**Tuning the volume per atom of AlGaAsP (R3m) by share of P replaced by Sb**

For AlGaAsP (R3m), we look for the share of P replaced by Sb that gives a volume per atom of 21.4 Å³, accepting a deviation of 0.2 Å³. The runs are done with SIESTA at the LDA level. For this question, only the settings 0, 33.3, 66.7 and 100 % are open to us in the runs.

The first run, at 66.7 %, gives 23.9 Å³.

This is too high, and one point alone does not tell us which way to move. The second run, at 0 %, gives 21.3 Å³. The target is reached within the tolerance after two runs, and the search is complete.